Calculations with PBEsol, done in SIESTA, are used to find the strain along [111] under uniaxial stress at which the minimum direct gap of SrTiO3 (cubic perovskite) comes to 2.186 eV, within a tolerance of 0.006 eV. For reference, the available settings are 0, +0.8, +1.6 and +2.4 %, and no others.

A first run is made at +0.8 %. The result is 2.152 eV. This is too low. One run does not show which way to go, so a second run is made at 0 %. It gives 2.187 eV.

The result meets the target within the tolerance, which ends the search after two runs. The exact target of 2.186 eV would lie at about +0.023 %, by interpolation between the runs.